The task is to pick, from 13 crystals that contain tin, a crystal whose band gap is 3.1 eV, within 0.1 eV. The band gap is computed with PBE in VASP, one candidate after another. The table below lists the formation energy of each candidate, as known from earlier calculations.

\begin{tabular}{lrr}
\hline
candidate & structure & formation energy (eV/atom) \\
\hline
SiSn & C222 & 0.3108 \\
Si4Ge5Sn & R3m & 0.0664 \\
ZrSi2SnO8 & Cm & -2.5247 \\
Mg2SiSnN4 & P2\_1 & -0.7411 \\
CdSn4Te4S & R3m & -0.2931 \\
Si4Ge4SnC & R3m & 0.3498 \\
LaYRu6Sn4 & P6/mmm & -0.1161 \\
CdSn4Se4S & Imm2 & -0.4413 \\
Ge2SnSe3 & Cm & -0.2859 \\
HfTi2Ni3Sn3 & Imm2 & -0.5582 \\
MgAl4SnO8 & F-43m & -2.5656 \\
SiGe2Sn3N8 & Pm & 0.0909 \\
SnPS3 & P2\_1/c & -0.3546 \\
\hline
\end{tabular}

Earlier results for crystals that contain tin suggest that a higher formation energy usually goes with a smaller band gap, and we use that to guide the choice. The first candidate, SnPS3, gives 1.8 eV. That is too low, so the next candidate should have a lower formation energy: Mg2SiSnN4, with -0.7411 eV/atom. It gives 2.2 eV. Too low, so the next choice is ZrSi2SnO8, whose formation energy is lower at -2.5247 eV/atom. The result is 3.5 eV. To sum up the three runs: the results and the search rule point to a formation energy somewhere between -2.5247 eV/atom and -0.7411 eV/atom for the crystal we want. Looking through the candidates not yet tried, none has a formation energy in that interval. The best result so far remains 3.5 eV, for ZrSi2SnO8.